This section locates the biaxial strain in the (001) plane at which the calculated strain normal to the plane of Zr3W3C5 (Cm) equals 0.7 %, within 0.1 %. All runs use PBEsol in GPAW. The accessible settings are restricted to -2, -1, +1 and +2 %.

We start at +2 % and obtain −1.3 %. The value obtained so far is too low. It is known that a crystal that is stretched in a plane usually gets thinner across it, so the search moves to +1 % and obtains −0.7 %.

A linear estimate from the last two points places the target near −1.3 %. We run the closest setting, −1 %, and obtain 0.7 %. This lies within the tolerance, and the search ends after three runs.

All runs described above are listed below in the order performed.

| strain (%) | normal strain (%) |
|---|---|
| 2 | −1.3 |
| 1 | −0.7 |
| −1 | 0.7 |